The question is which of 10 elemental crystals reaches a minimum optical phonon frequency of 157.50 cm⁻¹, with a tolerance of 4.00 cm⁻¹. Candidates are calculated individually with PBEsol in CP2K 2026.2. The table lists the mean nearest-neighbour distance of each candidate, taken from earlier calculations.

| candidate | mean nearest-neighbour distance (Å) |
|---|---|
| Os (hcp) | 2.6697 |
| Sc (hcp) | 3.1735 |
| Ti (hcp) | 2.8468 |
| Ni (hcp) | 2.4457 |
| La (hcp) | 3.7254 |
| Te (P3_121) | 2.9735 |
| S (P3_121) | 2.0867 |
| Fe (hcp) | 2.3827 |
| Hf (hcp) | 3.1046 |
| Ag (hcp) | 2.8843 |

The candidates are elemental crystals. For such elemental crystals, earlier results link a larger mean nearest-neighbour distance with a lower minimum optical phonon frequency in most cases. The choice relies on this link.

For the first candidate, Fe, the minimum optical phonon frequency comes out as 247.74 cm⁻¹. Since the value is above the target, a crystal with a larger mean nearest-neighbour distance is chosen next. This is Te (2.9735 Å), which gives 75.46 cm⁻¹. Fitting a straight line to the last two points gives a target mean nearest-neighbour distance near 2.6922 Å. Os, with 2.6697 Å, is the nearest candidate left and gives 170.30 cm⁻¹. On a linear estimate, the target corresponds to a mean nearest-neighbour distance of about 2.7107 Å. Among the candidates not yet tried, Ti is closest with 2.8468 Å. Its result is 123.04 cm⁻¹. Result of the search: no match. To meet the target of 157.50 cm⁻¹, the wanted crystal should have a mean nearest-neighbour distance between 2.6697 Å and 2.8468 Å, judging from the computed values and the rule used to choose candidates. No untried candidate lies in this range. The best result was 170.30 cm⁻¹, for Os.